### The effective hole mass as a criterion for choosing among crystals that contain lead

The task is to find a crystal with an effective hole mass of 2.06 mₑ, within 0.08 mₑ, among 11 crystals that contain lead. Each candidate is calculated separately with HSE06 in the unnamed code. The minimum direct gap of each candidate has been calculated before. The table that follows reports these results.

| candidate | minimum direct gap (eV) |
|---|---|
| Hg3PbTe4 (P-43m) | 1.1 |
| PbSe (rock salt) | 0.8 |
| SiSnPb2P4 (I-4) | 0.8 |
| NiPbO2 (Cmcm) | 2.6 |
| PbTiO3 (P4mm) | 4.0 |
| CdPbO3 (R-3) | 1.3 |
| MgBePb2As4 (I-4) | 0.4 |
| CaPbO3 (R-3) | 3.2 |
| PbTe (rock salt) | 1.2 |
| SiPb2O4 (I4/mmm) | 3.0 |
| Sr3PbO4 (Pm-3m) | 2.2 |

Among crystals that contain lead, a larger minimum direct gap has mostly gone with a larger effective hole mass in earlier results. The search uses this to choose among the candidates. We begin with Hg3PbTe4, which gives 0.91 mₑ. Too low a result points to a crystal with a larger minimum direct gap. The choice is NiPbO2, with 2.6 eV. It yields 2.02 mₑ. With this result the target is met within the tolerance. This crystal is the answer, and the search took two runs.